The question is at which pressure the lattice parameter a of ScNbO4 (P-4m2) comes to 3.496 Å, within 0.002 Å. It was answered by calculations with PBE using Quantum ESPRESSO. Only the values 0, 2, 4 and 8 GPa can be sampled in the calculations.

A first run was made at 0 GPa and gave 3.515 Å.
The result up to this point was too high. This, together with the fact that pressure usually shortens the lattice parameters, led to 2 GPa being calculated next, and 3.505 Å was obtained.
A straight line through the last two runs reaches the target at about 3.8 GPa. The nearest available setting, 4 GPa, gave 3.496 Å.
The value agrees with the target of 3.496 Å within the tolerance, and the search was therefore stopped after three runs.